**Search among crystals that contain nickel for a given density**

Which of 15 crystals that contain nickel has a density of 4.138 g/cm³ within 0.300 g/cm³? Density is calculated one candidate at a time with PBEsol in VASP. Already known mean atomic mass per candidate:

| candidate | structure | mean atomic mass (u) |
|---|---|---|
| NiPtIr2Si4 | Amm2 | 93.8 |
| Ni3Pt2Ru3 | P4mm | 108.7 |
| Ni3Cu3Sb2 | Pmm2 | 76.3 |
| Zr2Ni2Si3Ge | Pm | 57.1 |
| Fe6NiAg | P-6m2 | 62.7 |
| Ni6SiSe2 | I4mm | 59.8 |
| NiIr2SiGe2 | P3m1 | 102.7 |
| MnFeNiO4 | Imma | 33.4 |
| Fe2CoNi | P-6m2 | 57.3 |
| Ga4Ni | I4/mmm | 67.5 |
| CaNiH3 | cubic perovskite | 20.4 |
| MnNi2Pt3Ru2 | Cmmm | 120.0 |
| Al6NiPt2Ru3 | Cmmm | 76.2 |
| NiPt3Si4 | Cmc2_1 | 94.5 |
| Ni4Re | I4/m | 84.2 |

Previous results for crystals that contain nickel mostly pair a higher mean atomic mass with a higher density, and candidates are chosen accordingly.

1. The first candidate, MnFeNiO4, gives 5.624 g/cm³.
2. The value is above the target, so the next candidate has a lower mean atomic mass. This is CaNiH3 (20.4 u), which gives 4.009 g/cm³.

This crystal is the one looked for, and the search ends here.